### A wanted bulk modulus among crystals that contain scandium: search notes

Question: which of the 14 crystals that contain scandium has a bulk modulus of 202.9 GPa, within 5.0 GPa? I calculate the bulk modulus with MACE-MPA-0 in MACE, one candidate at a time. I collect the volume per atom of each candidate from earlier calculations in the table below.

```
candidate      structure  volume per atom (Å³)
ScAlGa3InN6           Cm                  12.7
ScAl2GaSe6            R3                  22.0
YSc2Al2P5            R3m                  18.4
YScN2             P4/nmm                  13.3
Sc4GaN5             R-3m                  11.1
ScTiO3               R3c                  11.2
ScCuSn2O6             R3                  12.5
Sc4InN5             R-3m                  11.8
ScInO3             P-3m1                  12.1
Y3ScGaInN6            Cm                  13.1
ScFeO3               R32                  11.4
Sc3ZrHf2FeTe2       Amm2                  21.4
Sc4O               Pm-3m                  19.0
Sc2AlIn2N5           R3m                  11.5
```

My choice follows earlier results for crystals that contain scandium, in which a larger volume per atom mostly came with a lower bulk modulus. The first crystal I calculate is Sc2AlIn2N5, with a bulk modulus of 189.4 GPa. Since the value is too low, I pick Sc4GaN5, whose volume per atom is smaller at 11.1 Å³. Result: 200.3 GPa. This is the crystal sought. Search finished after two runs.